Which of 11 crystals that contain aluminium has a density of 4.21 g/cm³, within 0.10 g/cm³? We answer this by calculating one candidate at a time with PBEsol in VASP.

Each candidate is listed below with its mean atomic mass, which is known in advance.

```
candidate           mean atomic mass (u)
Al4NiCu (P4/mmm)                   38.36
Al6Sb5As (Pm)                      70.47
TiAl2Co3 (P4/mmm)                  46.44
Al3Ga2As5 (C2)                     59.50
AlCo2Rh (Immm)                     61.94
Al7GaP8 (Pm)                       31.65
TiAl (I4_1/amd)                    37.42
InAlSb2 (P4/mmm)                   96.33
AlInB2Sb4 (Cm)                     81.31
Al8BC5 (R-3m)                      20.48
BaAlGaH2O3 (P-62c)                 35.51
```

The choice is guided by earlier results for crystals that contain aluminium. In those, crystals with a higher mean atomic mass mostly show a higher density.

The first candidate is Al3Ga2As5. Its density comes out as 4.33 g/cm³.

Too high. The next candidate should have a lower mean atomic mass, so we take TiAl2Co3, whose mean atomic mass is 46.44 u. Result: 6.56 g/cm³.

Contrary to the rule of thumb, TiAl2Co3 took us further from the target. The mean atomic mass evidently does not decide everything, and the search goes on. Since we are above the target, we move to a lower mean atomic mass. Al8BC5, at 20.48 u, gives 2.88 g/cm³.

A straight line through the last two results puts the target at a mean atomic mass of about 29.86 u. Of the remaining candidates, Al7GaP8 (31.65 u) comes nearest. It gives 2.57 g/cm³.

Al7GaP8 does not follow the rule of thumb: its result lies further from the target. This shows that the mean atomic mass is not all that matters. The search continues. We are below the target and go to a higher mean atomic mass: the calculation for Al4NiCu, with a mean atomic mass of 38.36 u, yields 4.15 g/cm³.

The search is complete: this is the crystal we were after, found after five runs.